Target: density of Si4SnC5 (P3m1) at 4.182 g/cm³ ± 0.009 g/cm³. Variable: biaxial strain in the (0001) plane. Method PET-OMAD-S, program UPET. Runs are available only at -0.8, 0, +0.8 and +1.6 %.

At 0 %: 4.239 g/cm³.

Because stretching a crystal usually lowers its density, a value that is too high calls for a step toward +1.6 %. Run at +1.6 %: 4.125 g/cm³.

From a linear fit to the last two runs, target near +0.80 %. Closest setting +0.8 % gives 4.183 g/cm³.

The result is close enough to 4.182 g/cm³. Search ends.

Run list, in order of execution:

| strain (%) | density (g/cm³) |
|---|---|
| 0 | 4.239 |
| 1.6 | 4.125 |
| 0.8 | 4.183 |